Among 11 crystals that contain copper, the aim is to find one with a formation energy of −1.3985 eV/atom, within 0.0700 eV/atom, calculating one candidate at a time with PBEsol in VASP.

The mean atomic mass is already known for every candidate and is listed below.

```
candidate       structure  mean atomic mass (u)
ZnCd3Cu4Ag4          Pmm2                 90.69
CuAg2Sn3             R-3c                105.90
CuAuPdSn             Pmm2                121.41
CuIr2              P4/mmm                149.33
AlInCu2O4            P2/m                 41.61
CuS2                 Pa-3                 42.56
CoCu4                R-3m                 62.62
CuSiH2O4               Pm                 19.71
ScGa2In3Cu6O12      P-31m                 45.92
CuAg2Sn              Pmmn                 99.50
CuAu2Sn3         P6_3/mmc                135.60
```

For crystals that contain copper, earlier results indicate that a higher mean atomic mass usually comes with a higher formation energy. The search uses this as a guide.

Starting with CuIr2, the calculation gives 0.9072 eV/atom. Too high a result points to a lower mean atomic mass, and AlInCu2O4, at 41.61 u, is calculated next, yielding −1.6117 eV/atom. Linear estimation from the last two results gives a mean atomic mass of about 50.73 u. Of the remaining crystals, ScGa2In3Cu6O12, at 45.92 u, lies nearest, and it yields −1.4282 eV/atom. The tolerance is satisfied, which identifies this crystal as the one the search was looking for.